The question here is at which strain along [001] under uniaxial stress the volume per atom of GeSn3O8 (Cmmm) reaches 11.974 Å³, within 0.007 Å³. We answer it with PBE calculations in CP2K. The choice is limited to -3, -2, -1 and 0 %. Runs at other settings are not possible.

A first run at 0 % yields 12.065 Å³. The result so far is too high, and stretching a crystal usually gives it more volume. On that basis the search continues with -1 %, which returns 12.030 Å³. A straight line through the last two runs reaches the target at about -2.6 %. The nearest available setting is -3 %, which gives 11.959 Å³. With the target between the values at -3 % and -1 %, we choose -2 % next and obtain 11.995 Å³. Neither -3 % nor -2 % gives a result within the tolerance, although the target of 11.974 Å³ lies between them and they are adjacent among the available settings. The closer of the two is -3 %, with 11.959 Å³. Drawing a straight line between their results gives an estimate of about -2.6 % for the target.